Calculations with SevenNet-0 in SevenNet 0.13.0 are used to find the biaxial strain in the (10-10) plane that brings the maximum zone-centre phonon frequency without LO shift of Al2AsP (P3m1) to 368.9 cm⁻¹, within 0.9 cm⁻¹. Calculations can be done at -1.5, 0, +1.5 and +3 % and at no other setting.

The search begins at 0 %, with a result of 379.4 cm⁻¹. The result exceeds the target, and a single run gives no direction. A second run at -1.5 % yields 395.3 cm⁻¹. A straight line through the last two runs reaches the target at about +1.0 %. The nearest setting available is +1.5 %, which gives 369.5 cm⁻¹. With this value the target of 368.9 cm⁻¹ is met, and no further run is needed.